**Setting the mean nearest-neighbour distance of K3AuO (Pm-3m) by biaxial strain in the (001) plane**

The aim is to find the biaxial strain in the (001) plane at which K3AuO (Pm-3m) has a mean nearest-neighbour distance of 2.7594 Å within 0.0020 Å, using PBEsol+D3 calculations in SIESTA 5.4.2. Runs are available only at -1.5, -1, -0.5 and 0 %.

The first run, at −0.5 %, gives 2.7697 Å. The last result is too high. Given that stretching a crystal usually moves its atoms apart, the search continues with −1.5 %. The result there is 2.7489 Å. A linear estimate from the last two runs puts the target near −1.00 %. The closest setting available is −1 %, and it yields 2.7593 Å. This is within the tolerance, and the search ends.

The complete set of runs, in the order they were made, appears in the table below.

```
strain (%)  mean nearest-neighbour distance (Å)
−0.5                                     2.7697
−1.5                                     2.7489
−1                                       2.7593
```